Target for this search: a formation energy of −0.44 eV/atom, within 0.10 eV/atom, among 12 crystals that contain niobium. The candidates are calculated one by one with PBE in CP2K 2026.2.

Earlier calculations provide the mean nearest-neighbour distance for every candidate, as given in the following table.

| candidate | mean nearest-neighbour distance (Å) |
|---|---|
| YNbO4 (Imm2) | 1.95 |
| NbInO4 (Cmmm) | 2.02 |
| NbMoGe4 (P4/mmm) | 2.75 |
| NbMo3N4 (P-3m1) | 2.20 |
| NbNi4 (I4/m) | 2.53 |
| Ta3NbCN3 (Cm) | 2.01 |
| K2TaNbO6 (Pmm2) | 2.09 |
| LiNbO3 (R3c) | 1.93 |
| K2TaNbO6 (C2) | 2.11 |
| TiNbAl3IrRu4 (Amm2) | 2.59 |
| Hf2NbWO8 (Immm) | 2.03 |
| Hf4NbN5 (I4/mmm) | 2.23 |

Earlier results for crystals that contain niobium show that those with a larger mean nearest-neighbour distance mostly have a higher formation energy. This trend guides the choice of candidates here.

The search began with LiNbO3. Its formation energy came out as −2.56 eV/atom. Too low. Following the rule of thumb, NbNi4 was chosen next for its larger mean nearest-neighbour distance of 2.53 Å, and it gave −0.20 eV/atom. As the value is too high, the search moved to a smaller mean nearest-neighbour distance, choosing Hf4NbN5 (2.23 Å). The calculation gave −1.72 eV/atom. The search ends here without a match. On the results so far and the rule that guided the search, the wanted crystal should have a mean nearest-neighbour distance between 2.23 Å and 2.53 Å, yet none of the untried candidates falls in that range. The closest result was that of NbNi4, at −0.20 eV/atom.